Here is how I found the pressure at which Os (hcp) has a lattice parameter c of 4.329 Å, to within 0.001 Å. All runs were done with LAK in VASP. I should add that I can only run the calculations at 0, 2.5, 5 and 7.5 GPa and at nothing in between.

The first setting was 0 GPa, with a result of 4.336 Å. The value so far was too high, and since pressure usually shortens the lattice parameters, the next setting had to lie on the side that corrects this. I chose 2.5 GPa, which gave 4.328 Å. Since this lies within the tolerance, the search was complete after two runs.